At which biaxial strain in the (0001) plane does the band gap of Mg3Sb2 (P-3m1) reach 0.611 eV, within 0.020 eV? Calculations with LAK in VASP 6.6.1 answer this. Runs could be performed at -3, -1.5, 0, +1.5 and +3 % and at no other settings.

The first run, at -3 %, gives 0.683 eV. With the first run placed at the extreme end of the range and its result too high, the search could only move in one direction. 0 % was therefore tried next, giving 0.498 eV. By a linear estimate from the last two runs, the target lies at about -1.8 %. At -1.5 %, the nearest setting available, the value is 0.621 eV. That result is within the tolerance, and no further runs were needed.